# Selection of a crystal with a given effective electron mass from crystals that contain germanium

This page records a search among 13 crystals that contain germanium for an effective electron mass of 0.61 mₑ, within 0.03 mₑ. Each candidate is calculated in turn with PBE in GPAW 26.7.0. The crystal structures had been relaxed with PBEsol before these calculations.

Values of band gap, known for each candidate from previous calculations, are summarised in the following table.

\begin{tabular}{lrr}
\hline
candidate & structure & band gap (eV) \\
\hline
GeF2 & P2\_12\_12\_1 & 3.95 \\
Ge3CO8 & C2 & 3.45 \\
HfSi4GeN8 & P1 & 2.49 \\
BaLiAgGeSe4 & I-4 & 0.64 \\
HfGeO4 & I4\_1/a & 4.27 \\
Si2GeS6 & C2 & 1.76 \\
GeSnO4 & I4\_1/a & 1.29 \\
Si3GeC4 & Cm & 2.29 \\
HfSi2GeO8 & I-4m2 & 1.61 \\
SiGeSn2O6 & R3 & 2.03 \\
ZnCdGeO4 & Imma & 0.85 \\
MgGeO3 & C2/m & 2.94 \\
SiGeSn2O8 & Pmmm & 1.11 \\
\hline
\end{tabular}

Earlier results for crystals that contain germanium show that those with a larger band gap mostly have a larger effective electron mass. This was used to guide the choice of candidates.

The first candidate is SiGeSn2O6, for which 0.88 mₑ is obtained.

Too high a value is found, so the search moves to a smaller band gap. For ZnCdGeO4, with 0.85 eV, 0.20 mₑ is obtained.

Following a straight line through the last two results, a band gap of about 1.56 eV should fit. HfSi2GeO8, with 1.61 eV, is the nearest remaining and gives 0.38 mₑ.

Since the value is too low, a larger band gap is looked for. Si2GeS6 (1.76 eV) is chosen and gives 0.63 mₑ.

With this, the sought crystal is found, and no further candidates were calculated.